# The volume per atom of K2Li3GaO4 (P2_1/c) as a function of biaxial strain in the (001) plane

The search concerns K2Li3GaO4 (P2_1/c) and asks which biaxial strain in the (001) plane brings its volume per atom to 13.090 Å³, within 0.030 Å³. The answer is obtained from PBE calculations in VASP. Calculations are available only at -1.6, -0.8, 0, +0.8 and +1.6 %.

Initially, a run is made at +0.8 %. It returns 12.949 Å³.
The value obtained so far is too low. Since stretching a crystal usually gives it more volume, the next setting is +1.6 %, which gives 13.085 Å³.
The result meets the target of 13.090 Å³ within the tolerance, so the search stops after two runs.